## Selection of a crystal with a given band gap from crystals that contain cadmium

Among 13 crystals that contain cadmium, one with a band gap of 0.35 eV ± 0.06 eV is to be found. PBEsol calculations in GPAW are made for one candidate at a time. Prior to these calculations, the structures were relaxed with r2SCAN.

Already available for all candidates is the mean atomic mass, as listed below.

```
candidate             mean atomic mass (u)
Cd4SeS3 (P-43m)                      78.10
AlInCd2O5 (P6_3/mmc)                 49.62
ZnCd2C3N6 (C2/m)                     34.19
CdHgTeS (Pmm2)                      118.16
Cd2SbBr (R-3m)                      106.62
Cd3Te2Se (P3m1)                     111.90
Ga2CdSe4 (I-4)                       81.11
CdPbSe2 (P3m1)                      119.39
Cd2Hg2Te3Se (Cm)                    135.97
BeCd4Te3Se2 (Cm)                     99.94
ZnBeCdSe3 (P3m1)                     70.62
BeCdPb2As4 (I-42m)                  104.44
Cd2SeS (P6_3mc)                      83.96
```

Earlier results for crystals that contain cadmium show that those with a higher mean atomic mass mostly have a smaller band gap. This was used to guide the choice of candidates.

A first calculation for Cd4SeS3 yields 0.81 eV. With the result above the target, BeCd4Te3Se2 is calculated next, as its mean atomic mass of 99.94 u is higher. This yields 0.54 eV. The linear estimate from the last two results is a mean atomic mass of about 115.31 u. The remaining candidate nearest to that is CdHgTeS, at 118.16 u, and it gave 0.00 eV. Following a straight line through the last two results, a mean atomic mass of about 106.35 u should fit. Cd2SbBr, with 106.62 u, is the nearest remaining and gives 0.00 eV. Since the value is too low, a lower mean atomic mass is looked for. BeCdPb2As4 (104.44 u) is chosen and gives 0.00 eV. Search outcome: no match. According to the guiding rule and the values computed so far, the wanted crystal should have a mean atomic mass in the range 99.94 u to 104.44 u. No candidate left untested falls within this range. The closest value, 0.54 eV, was given by BeCd4Te3Se2.